Selecting from crystals that contain oxygen by electronic permittivity

Among 9 crystals that contain oxygen, the aim is to find a crystal with an electronic permittivity of 5.359, within 0.060. Each candidate is calculated in turn, using PBE in VASP. For each candidate, the band gap is known from previous calculations. The values are as follows.

| candidate | structure | band gap (eV) |
|---|---|---|
| Zr3GeO8 | C2/m | 2.2 |
| CeSiO4 | I4_1/amd | 1.4 |
| HfSi2O6 | C2 | 5.0 |
| HfSn3O8 | Cmmm | 1.6 |
| Zr3HfO8 | I-42m | 4.1 |
| CeHf3O8 | Pm-3m | 2.0 |
| Na2TaNbO6 | Pmm2 | 2.0 |
| SnPbO2 | R3m | 1.1 |
| CaTiO3 | P4mm | 2.3 |

Earlier results for crystals that contain oxygen indicate that a larger band gap mostly goes with a lower electronic permittivity, and the workflow uses this to choose among the candidates. The first calculation, for SnPbO2, yields 10.107. With the last result too high, Zr3HfO8 is chosen next for its larger band gap of 4.1 eV. Its calculation gives 5.371. With this value the crystal meets the requirement, and no further candidates need to be calculated.